The question here is what biaxial strain in the (010) plane brings the maximum zone-centre phonon frequency without LO shift of HfO2 (Pnma) to 690.29 cm⁻¹, within 2.00 cm⁻¹. Runs with PBE in VASP are used to find it. Within this data set, results can only be looked up at -2, -1, 0, +1 and +2 %.

The first run, at +1 %, gives 669.49 cm⁻¹. Since the value is too low and the direction is not yet known, a second run is made at +2 %. The result is 658.98 cm⁻¹. The last two runs define a straight line that meets the target at about −1.0 %. The nearest setting available is −1 %, where the calculation gives 691.15 cm⁻¹. Since this falls within the tolerance, the search is complete.